At which biaxial strain in the (001) plane does Ga4TeSe3 (P2/m) have a mean nearest-neighbour distance of 2.506 Å, within 0.002 Å? We answer this question with PBE+D3(BJ) calculations in VASP 6.6.1. For this question, the available settings are 0, +1.5, +3 and +4.5 %, and we cannot compute any values in between.

We begin with a run at 0 %, which gives 2.483 Å. So far the result is too low. We know that stretching a crystal usually moves its atoms apart. This points to +1.5 %, which yields 2.492 Å. A linear estimate from the last two points puts the target at about +3.8 %. The closest setting available is +4.5 %, and it yields 2.512 Å. A straight line through the last two runs reaches the target at about +3.6 %. The nearest available setting is +3 %, which gives 2.502 Å. Settings +3 % and +4.5 % sit next to each other, and their results enclose 2.506 Å. Neither one is close enough, so the search ends without a match. The nearest result comes from +3 % (2.502 Å). Interpolating linearly between them gives about +3.6 %.